**Screening crystals that contain nickel for a target value of the Debye temperature**

Using HSE06 in the unnamed plane-wave code, the Debye temperature is calculated for one candidate after another, in order to find which of 9 crystals that contain nickel reaches 518.9 K within 9.0 K. The mean atomic mass is known for every candidate and is given in the following table.

```
candidate           mean atomic mass (u)
Al4CoNi2Ir (Pmmm)                  59.56
Ni4W (I4/m)                        83.72
NbNi2Rh (P4/mmm)                   78.30
Ta4NiPt (I422)                    162.93
NiGe2 (fluorite)                   67.98
VNi4Mo (Pmmm)                      63.61
TiNi3 (Cu3Au type)                 55.99
GaNi4Ge3 (Im-3m)                   65.30
CrNi4 (I4/m)                       57.35
```

Among crystals that contain nickel, the Debye temperature has in earlier results mostly fallen as the mean atomic mass rises, and the search is guided accordingly.

The first candidate is NiGe2, whose Debye temperature comes out as 298.2 K. The result lies below the target. The next choice is therefore TiNi3, whose mean atomic mass of 55.99 u is lower. Its result is 518.1 K. As this agrees with the target value of 518.9 K within the tolerance, this crystal is the one sought.